Target: a band gap of 3.463 eV (within 0.200 eV) among 8 crystals that contain zinc. Candidates are calculated one at a time with G0W0@PBE using VASP 6.6.1. All crystal structures are those relaxed with PBEsol before the present runs.

Each candidate with its known mean atomic mass:

| candidate | mean atomic mass (u) |
|---|---|
| ZnF2 (rutile) | 34.46 |
| ZnBe3O4 (Pm) | 19.55 |
| CaZn3O4 (P3m1) | 37.53 |
| ZnWO4 (P2/c) | 52.20 |
| ZnSO4 (F-43m) | 26.91 |
| Sc2ZnSnO6 (P-6m2) | 37.00 |
| MgZnCdSe3 (P3m1) | 73.17 |
| CaZn2CdO4 (Amm2) | 43.41 |

Among crystals that contain zinc, a higher mean atomic mass has mostly gone with a smaller band gap in earlier results. The choice of the next candidate relies on this, within crystals that contain zinc only.

Starting with ZnF2, the calculated band gap is 7.071 eV. The result exceeds the target. Next is MgZnCdSe3, whose mean atomic mass is higher at 73.17 u, and it gives 2.005 eV. This is too low, so a crystal with a lower mean atomic mass is next: ZnWO4, with 52.20 u. It gives 4.345 eV. The search did not find the wanted crystal. Its mean atomic mass should fall between 52.20 u and 73.17 u, going by the rule followed and the results from three runs. No candidate left untried lies in that interval. The closest result was for ZnWO4, with 4.345 eV.